# Finding the biaxial strain in the (001) plane at which K2ReBr6 (Fm-3m) reaches a target volume per atom

For K2ReBr6 (Fm-3m), we look for the biaxial strain in the (001) plane that gives a volume per atom of 34.26 Å³ within 0.06 Å³. Each run is a calculation with PBE in VASP 6.6.1. Calculations can be carried out only at the following settings: -1.2, 0, +1.2 and +2.4 %.

The first run, at 0 %, gives 33.53 Å³.

Because the current value is too low and stretching a crystal usually gives it more volume, the setting is moved accordingly. The run at +1.2 % gives 33.91 Å³.

From the last two runs, a linear estimate gives about +2.3 %. The next run is made at +2.4 %, the setting closest to it, with the result 34.27 Å³.

This result lies within the tolerance of the target, and the search ends here.